Locating a target minimum direct gap within crystals that contain hafnium

Among 12 crystals that contain hafnium, one with a minimum direct gap of 0.82 eV, within 0.10 eV, is sought. The minimum direct gap is calculated for one candidate at a time at the PBEsol level with VASP.

For each candidate, the formation energy obtained in earlier calculations is summarised in the table below.

```
candidate	formation energy (eV/atom)
CaHfO3 (P4mm)	-3.395
Zr3HfS8 (Amm2)	-1.392
HfSnPb2O6 (Amm2)	-2.080
HfSiO4 (Pmn2_1)	-3.075
Ba3Hf2SnO9 (P4/mmm)	-3.135
CaHfO2F2 (R3m)	-3.663
HfTi2O6 (P-3m1)	-3.135
Cs2HfI3Cl3 (R3m)	-1.762
ZrHf3Se8 (P-42m)	-1.058
HfCdO3 (R32)	-2.571
ZrHfTi2O8 (C2/m)	-3.319
Ba3HfPb2O9 (Amm2)	-2.347
```

For crystals that contain hafnium, it is known from earlier results that the minimum direct gap is mostly smaller where the formation energy is higher. This relation is applied when candidates are chosen. For HfSnPb2O6, chosen as the starting candidate, the minimum direct gap is found to be 2.33 eV. The value exceeds the target, so a candidate with a higher formation energy is chosen. For ZrHf3Se8 (-1.058 eV/atom), 0.34 eV is obtained. A straight line through the last two results places the target at a formation energy of about -1.305 eV/atom. Of the remaining candidates, Zr3HfS8 (-1.392 eV/atom) lies closest and gives 0.84 eV. This result is within the tolerance, so this crystal was identified as the one sought.